# Finding the biaxial strain in the (001) plane that gives Si3Ge (Pmn2_1) a chosen minimum direct gap

Goal: find the biaxial strain in the (001) plane at which the minimum direct gap of Si3Ge (Pmn2_1) equals 0.35 eV to within 0.01 eV. Method: LDA calculations in CP2K. For this question, the set of allowed settings is fixed: -1.5, -0.75, 0, +0.75 and +1.5 %.

At 0 %, the first run gives 0.57 eV. Too high. A single run does not say which way to change the setting, so the next run is at -1.5 %. It gives 0.60 eV. The direction was wrong, so the next setting is on the other side: +0.75 %. It gives 0.46 eV. That was a step in the right direction, though not far enough. At +1.5 %, further on, the result is 0.35 eV. This lies within the tolerance around the target, and the search is complete after four runs.

The table below lists all runs described above, in the order in which they were made.

```
strain (%),minimum direct gap (eV)
0,0.57
-1.5,0.60
0.75,0.46
1.5,0.35
```